The aim is to find, among 10 crystals of space group I4/mmm, one with a transverse speed of sound of 2.3 km/s, to within 0.1 km/s. Candidates are calculated one after another with PET-OMat-S, using UPET. The table below collects the mean nearest-neighbour distance for every candidate, as found in earlier calculations.

| candidate | mean nearest-neighbour distance (Å) |
|---|---|
| Co4Pd | 2.474 |
| Cu4Ag3 | 2.610 |
| Al7CuRu8 | 2.588 |
| Ba2ZrTe4 | 3.016 |
| K2Na4MnCl8 | 2.782 |
| Ag5Au4 | 2.923 |
| Co3Cu2Pt2 | 2.536 |
| HgPb2Te2Se | 2.845 |
| Co3Pd2Pt2 | 2.583 |
| HfBe12 | 2.179 |

Earlier results for crystals of space group I4/mmm show that those with a larger mean nearest-neighbour distance mostly have a lower transverse speed of sound. This guides the choice of the next candidate. The search begins with Cu4Ag3, whose transverse speed of sound is 1.7 km/s. The result is too low. We move to a crystal with a smaller mean nearest-neighbour distance, Co4Pd (2.474 Å), which gives 3.0 km/s. A linear estimate through the last two points gives a mean nearest-neighbour distance of about 2.547 Å. The remaining crystal closest to that is Co3Cu2Pt2, at 2.536 Å. It comes out at 2.5 km/s. From the last two results, a straight line meets the target at a mean nearest-neighbour distance of roughly 2.561 Å. Among those left, Co3Pd2Pt2 is nearest with 2.583 Å, and its result is 2.3 km/s. That matches the target 2.3 km/s within the tolerance, and the search ends after four runs.